I wanted one of 8 crystals of space group R-3 that contain oxygen with an elastic constant C33 of 317.8 GPa, within 6.0 GPa. The candidates were calculated one by one with SevenNet-0 in SevenNet.

Here is the volume per atom for each candidate, taken from earlier calculations:

| candidate | volume per atom (Å³) |
|---|---|
| AlAgGe2O6 | 13.068 |
| SnPbB2O6 | 12.480 |
| In2O3 | 14.073 |
| Al2O3 | 9.172 |
| Ga2O3 | 10.545 |
| La3AlO6 | 15.508 |
| MgTiB2O6 | 9.390 |
| ScAgGe2O6 | 14.183 |

Looking at earlier results for crystals of space group R-3 that contain oxygen, those with a larger volume per atom tend to have a lower elastic constant C33. I used that to pick candidates. First up: MgTiB2O6, with an elastic constant C33 of 169.6 GPa. Too low. Moving to a smaller volume per atom, the next candidate is Al2O3 (9.172 Å³), which gives 318.5 GPa. This one meets the target of 317.8 GPa, so the search ends here after two runs.